### Matching a target maximum zone-centre phonon frequency without LO shift within a set of crystals of space group P4/nmm

Which of 9 crystals of space group P4/nmm has a maximum zone-centre phonon frequency without LO shift of 334.77 cm⁻¹, within 7.00 cm⁻¹? Candidates are calculated one after another with r2SCAN, run in VASP. Values of mean nearest-neighbour distance from earlier calculations are given for each candidate in the table below.

| candidate | mean nearest-neighbour distance (Å) |
|---|---|
| KMgSb | 3.16 |
| CsMgSb | 3.24 |
| KCdBi | 3.25 |
| RbMgSb | 3.20 |
| ThBi2 | 3.28 |
| ThAl2Au2 | 2.70 |
| KMgBi | 3.22 |
| SrClF | 2.70 |
| KCaBi | 3.34 |

The choice was guided by earlier results for crystals of space group P4/nmm: where the mean nearest-neighbour distance is larger, the maximum zone-centre phonon frequency without LO shift is mostly lower.

The first candidate is KMgBi, with a maximum zone-centre phonon frequency without LO shift of 252.53 cm⁻¹.

The result is too low, so a crystal with a smaller mean nearest-neighbour distance is taken next: KMgSb, with 3.16 Å. It gives 269.32 cm⁻¹.

Since the last value falls short of the target, a candidate with a smaller mean nearest-neighbour distance is chosen. ThAl2Au2 (2.70 Å) gives 338.48 cm⁻¹.

The target of 334.77 cm⁻¹ is met by this crystal. The search is complete after three runs.